The aim here is to find the share of Co replaced by Ni at which the net spin moment per atom of Fe3Co5 (Amm2) comes to 1.770 μB, within 0.030 μB. Each step is a PBEsol calculation run in GPAW 26.7.0. Since calculations could be done at 0, 20, 60, 80 and 100 % only, the question must be answered among these values.

At 100 %, the starting point, the result is 1.331 μB.

Starting from the end of the range gave a value that was too low. That leaves settings on one side only. With 60 % the result is 1.546 μB.

A straight line through the last two runs reaches the target at about 18 %. The nearest available setting is 20 %, which gives 1.779 μB.

We have thus reached 1.770 μB within the tolerance, and the search finishes here.